The search here runs through 14 crystals that contain nickel, looking for a density of states near the Fermi level of 1.09 states/eV per atom within 0.04 states/eV per atom. Each candidate is calculated in turn with PBEsol, using SIESTA 5.4.2. Structural relaxation was done beforehand, with LDA. Already on hand for all candidates is the mean atomic mass, given below.

```
candidate            mean atomic mass (u)
MnNi3B2C2 (P-6m2)                   34.58
MnFeNi6 (P4/mmm)                    57.87
Ti2NiPtSi4 (Pm)                     57.73
Ni6SbTe2 (I4mm)                     81.01
Fe3NiB2 (Fmm2)                      41.31
Ni3PtSi4 (R3)                       60.44
NiPt (R-3m)                        126.89
Ni2Cu5 (R-3m)                       62.16
LuNi2B2C (I4/mmm)                   54.33
Mg2Co3Ni3C2 (P-4m2)                 42.55
Ni3CuPt2 (P2/m)                    104.96
Al6NiCu (P-6m2)                     35.52
FeCoNi4Pt2 (Pmmm)                   92.46
CrFeNi4Pt2 (Pmmm)                   91.60
```

Guided by earlier results for crystals that contain nickel, the search relies on the finding that those with a higher mean atomic mass mostly show a higher density of states near the Fermi level.

First up is Ni3CuPt2, with a result of 1.62 states/eV per atom. Above the target, then. Next in line is Ni2Cu5, chosen for its lower mean atomic mass of 62.16 u, and it gives 0.53 states/eV per atom. By a linear estimate from the last two results, the target lies near a mean atomic mass of 84.15 u. The closest remaining candidate is Ni6SbTe2, at 81.01 u, which yields 0.70 states/eV per atom. Below the target, then. Next in line is FeCoNi4Pt2, chosen for its higher mean atomic mass of 92.46 u, and it gives 1.20 states/eV per atom. Going by a straight line through the last two results, the target should sit at a mean atomic mass of about 89.94 u. Next comes CrFeNi4Pt2 (91.60 u), giving 1.08 states/eV per atom. This is the crystal the search was looking for, found after five runs.